Among 11 films that contain silicon, a crystal with a density of states near the Fermi level of 0.358 states/eV per atom, within 0.010 states/eV per atom, is sought. The candidates are calculated individually with PBEsol in VASP. The mean nearest-neighbour distance of each candidate is known from earlier calculations and is listed below.

```
candidate	crystal structure	film	mean nearest-neighbour distance (Å)
BaPtSi(001)	–	10 Å, Pt at the surface	2.593
SrAlSi(11-20)	P-6m2	8.5 Å	2.718
Pt2SiGe(010)	P2_1/m	7.3 Å	2.397
CoNiSi4(001)	C2/m	12.9 Å	2.282
FeSi2(110)	–	8 Å, Fe at the surface	2.312
TaSiGe(0001)	P3_212	6.7 Å	2.617
ZnSiSbAs(11-20)	R3m	6.1 Å	2.415
NiIrSiGe(110)	Pmm2	9.1 Å	2.377
RuSi(110)	CsCl type	6.2 Å	2.484
PdSi(100)	Pnma	13.9 Å	2.414
WSiC2(11-20)	P6_3mc	6.2 Å	1.885
```

For films that contain silicon, previous results indicate that the density of states near the Fermi level is mostly higher where the mean nearest-neighbour distance is larger. The choice of candidates is guided accordingly.

The first candidate is RuSi(110), with a density of states near the Fermi level of 0.525 states/eV per atom. The value lies above the target. Moving to a smaller mean nearest-neighbour distance, the next choice is CoNiSi4(001) (mean nearest-neighbour distance: 2.282 Å), with the result 0.363 states/eV per atom. With this result inside the tolerance, the crystal is identified and the search stops.